A worked example: pressure and the volume per atom of CaO (rock salt)

Our question: at what pressure does the volume per atom of CaO (rock salt) reach 13.04 Å³, within 0.06 Å³? We answer it with LDA calculations in VASP. Our choice is limited to 0, 4, 8, 12 and 16 GPa. Any other setting is outside what we can compute.

Our starting point is 8 GPa. There the value is 12.36 Å³. Physics tells us that pressure lowers the volume per atom. The value is too low, so we step to 4 GPa. The result is 12.68 Å³. A linear estimate from the last two runs puts the target near -0.5 GPa. We take the closest setting we have, 0 GPa. The result is 13.05 Å³. That meets the tolerance. No further runs are needed.